Using PBE in VASP, the density was calculated for one candidate at a time, to find which of 9 crystals of three elements reaches 4.9 g/cm³, within 0.1 g/cm³. The candidates are listed below together with their mean atomic mass, which was already available.

| candidate | structure | mean atomic mass (u) |
|---|---|---|
| Li5AsO | F-43m | 17.95 |
| InFeO3 | P6_3/mmc | 43.73 |
| Ta3Mo3C4 | P3m1 | 87.87 |
| Al5Ni3Cu2 | C2/m | 43.81 |
| Na2MnCl4 | Pbam | 34.67 |
| Li4GaNi5 | P4/m | 39.09 |
| Sc3InB | Pm-3m | 52.10 |
| TiAlN | I-4m2 | 29.62 |
| CaAl9Pt2 | P6/mmm | 56.09 |

For crystals of three elements, previous calculations suggest a simple rule: where the mean atomic mass is higher, the density is mostly higher. The next candidate is picked accordingly.

Starting with Na2MnCl4, the calculated density is 2.5 g/cm³.

Too low, so we looked for a higher mean atomic mass. The choice is CaAl9Pt2, whose mean atomic mass is 56.09 u, and the result is 4.9 g/cm³.

That settles it. This crystal is the one looked for, after two runs in total.